## Finding the biaxial strain in the (0001) plane that gives KBe2BO3F2 (R32) the wanted minimum direct gap

For KBe2BO3F2 (R32), we search for the biaxial strain in the (0001) plane that gives a minimum direct gap of 6.038 eV, within 0.005 eV. Each run uses PBE in ABINIT. The workflow accepts only -2.25, -1.5, -0.75 and 0 % as settings, so the answer has to come from this list.

The first run, at 0 %, gives 6.064 eV. We begin at the edge of the range and get a value that is too high. This leaves one direction open, so we continue with -1.5 % and obtain 6.006 eV. From the last two runs, a linear estimate gives about -0.67 %. The nearest setting we can use is -0.75 %, and it gives 6.041 eV. That is close enough to the target of 6.038 eV, and the search ends.